The mean nearest-neighbour distance of ZrNbP (Pnma) as a function of biaxial strain in the (001) plane

The study seeks the biaxial strain in the (001) plane at which ZrNbP (Pnma) has a mean nearest-neighbour distance of 2.637 Å, within 0.003 Å. We run PET-MAD-S 1.6 in UPET to find it. Runs are available at -2.4, -1.2, 0, +1.2 and +2.4 % and at no other setting.

The first run, at -1.2 %, gives 2.589 Å. With the value too low, the study turns to the side that the physics favours, because stretching a crystal usually moves its atoms apart. It runs 0 % and obtains 2.605 Å.

The last two runs define a straight line that hits the target at about +2.4 %. We calculate at the nearest available setting, +2.4 %, which gives 2.638 Å. The result lies within the tolerance, which ends the search after three runs.

The table that follows summarizes the runs above, ordered as we make them.

```
strain (%)  mean nearest-neighbour distance (Å)
-1.2                                      2.589
0                                         2.605
2.4                                       2.638
```